This search goes through 10 crystals that contain aluminium to find one with an elastic constant C44 of 30.1 GPa within 3.0 GPa. The calculations use SevenNet-0 in SevenNet, one crystal at a time. For each candidate, the formation energy is already known from previous calculations. The values are:

| candidate | formation energy (eV/atom) |
|---|---|
| AlWN2 (P3m1) | -0.602 |
| YSc2Al2N5 (R3m) | -1.484 |
| AlIn2SbAs2 (P3m1) | -0.241 |
| ScAlO3 (R-3) | -3.268 |
| Al2GeSe (I-42d) | -0.393 |
| Mn3Al3Ir2 (P-6m2) | -0.417 |
| Hf3NbAl12 (Im-3m) | -0.449 |
| MnAl2Ir (P4/mmm) | -0.648 |
| Li5Al4 (P-3m1) | -0.182 |
| Ti2NbAlC2 (P3m1) | -0.773 |

For crystals that contain aluminium, previous results indicate that the elastic constant C44 is mostly lower where the formation energy is higher. This trend is used to choose candidates.

For YSc2Al2N5, the first crystal calculated, the result is 101.7 GPa. Since the value is too high, the next candidate is Li5Al4, with a higher formation energy of -0.182 eV/atom. Its result is 14.4 GPa. A straight line through the last two results places the target at a formation energy of about -0.416 eV/atom. The closest remaining candidate is Mn3Al3Ir2 (-0.417 eV/atom), which gives 31.7 GPa. The search is complete after three runs, with this crystal as the result.